Finding the strain along [1-100] under uniaxial stress that sets the minimum direct gap of Si3N4 (P31c)

At what strain along [1-100] under uniaxial stress does the minimum direct gap of Si3N4 (P31c) reach 4.68 eV, to within 0.01 eV? We answer this with calculations using PBEsol in VASP 6.6.1. It should be borne in mind that the computations are limited to -3, -2, -1 and 0 %.

The opening run is made at 0 %, and it returns 4.61 eV. With the first run made at a limit of the range and its value too low, settings on only one side are left for consideration. −1 % is selected next. The result is 4.65 eV. From a linear estimate, about −1.7 % should hit the target. The closest available setting is −2 %, and its result is 4.68 eV. The value is now close enough to 4.68 eV, and no further runs are needed.